**Memo: pressure needed to reach a target mean nearest-neighbour distance for Zr3Hf2O10 (R-3m)**

This memo reports a search for the pressure at which Zr3Hf2O10 (R-3m) has a mean nearest-neighbour distance of 2.178 Å, to within 0.001 Å. All runs use PBE in VASP. Runs are available only at 0, 2, 4, 6 and 8 GPa.

Run 1 was made at 0 GPa and gave 2.200 Å.

So far the value is too high, and pressure usually brings the atoms closer together. On that basis 4 GPa is next. Outcome: 2.189 Å.

On a linear estimate the target lies at about 8.0 GPa. Running at the nearest available setting, 8 GPa, yields 2.178 Å.

This lies within tolerance of the target of 2.178 Å, and the search ends after three runs.